Search for the pressure that gives TaNb3O8 (C2/m) a target volume per atom

At which pressure does TaNb3O8 (C2/m) have a volume per atom of 11.222 Å³? A deviation of up to 0.040 Å³ is accepted. The search uses PBEsol calculations run in CP2K 2026.2. The set of accessible settings is limited to 0, 5, 10 and 15 GPa.

A first run at 0 GPa gives 11.732 Å³.

Status: the value is too high. Known relation: pressure lowers the volume per atom. Next setting: 10 GPa. Result: 11.246 Å³. This matches the target of 11.222 Å³ closely enough. The search ends.